Among 12 crystals that contain oxygen, we want the one that reaches a density of 4.86 g/cm³, within 0.20 g/cm³. We compute the density with MACE-MPA-0 in MACE, one crystal after another.

The table gives the mean atomic mass of each candidate, which we know from the start:

| candidate | mean atomic mass (u) |
|---|---|
| SrRuO3 (Pnma) | 47.34 |
| HfZnO3 (R-3c) | 58.37 |
| LiNiO2 (R-3m) | 24.41 |
| SrTiO2 (R3m) | 41.87 |
| MgAlNO (Pmc2_1) | 20.32 |
| YScAl2O6 (I-42m) | 28.38 |
| SrNbAsO6 (P312) | 39.05 |
| Al6WO12 (R-3) | 28.30 |
| BaSrHfTiO6 (Pmmm) | 54.73 |
| Sr4MgTi3O10 (Cm) | 37.69 |
| HfSi2Ge4SnO16 (C2/m) | 37.49 |
| LaLuO3 (Pnma) | 72.38 |

Among crystals that contain oxygen, a higher mean atomic mass mostly goes with a higher density, judging by earlier results. That guides our choice here.

Our first calculation, for LiNiO2, gives a density of 4.65 g/cm³.

That is too low, so we pick a crystal with a higher mean atomic mass: Al6WO12, at 28.30 u, which gives 5.03 g/cm³.

That is the one we want, so we stop the search after two runs.